The question is which biaxial strain in the (100) plane gives Sr2HfTiO6 (Amm2) a volume per atom of 12.92 Å³, within a tolerance of 0.06 Å³. Each step is a calculation with PBE, carried out in the unnamed plane-wave code. Because runs can only be performed at -3, -1.5, 0, +1.5 and +3 %, the question comes down to choosing among these settings.

To begin with, a run at 0 % gives 13.50 Å³. It is known that stretching a crystal usually gives it more volume. Since the value found so far is too high, the search shifts accordingly to −1.5 %, where the result is 13.21 Å³. A straight line through the last two runs reaches the target at about −3.0 %. The nearest available setting is −3 %, which gives 12.93 Å³. That falls inside the tolerance, which brings the search to a close.